Number of layers as a control on the minimum direct gap of MoSeS (P-3m1)

We sought the number of layers at which the minimum direct gap of MoSeS (P-3m1) reached 2.279 eV to within 0.004 eV, using HSE06@PBE calculations in GPAW. Structural relaxation had been done separately, with PBE+D3(BJ). The search was limited to the settings for which runs were possible, namely 1, 2, 3 and 4 layers.

At 4 layers, the first result was 2.223 eV. Because the first run, at an extreme setting, already gave a value that was too low, the search could only move in one direction. 2 layers came next and gave 2.279 eV. That result lay close enough to the target of 2.279 eV, so no further runs were made.